For Ti (P6/mmm), the aim is a work function of 4.024 eV, within 0.020 eV, and the quantity to be varied is the thickness of a film with (11-20) faces. The calculations were carried out at the PBEsol level in Quantum ESPRESSO. Calculations are, however, available only at 4.5, 6.8, 9 and 11.3 Å, so the answer must be drawn from these settings alone.

At 6.8 Å, the calculation yields 4.457 eV. The result lies above the target, but one run cannot indicate the direction to move. A second run at 11.3 Å gives 4.501 eV. The direction was wrong. A run at 4.5 Å, on the opposite side, gives 4.013 eV. The search ends at 4.5 Å, which gives 4.013 eV and thus meets the target of 4.024 eV. It required three runs.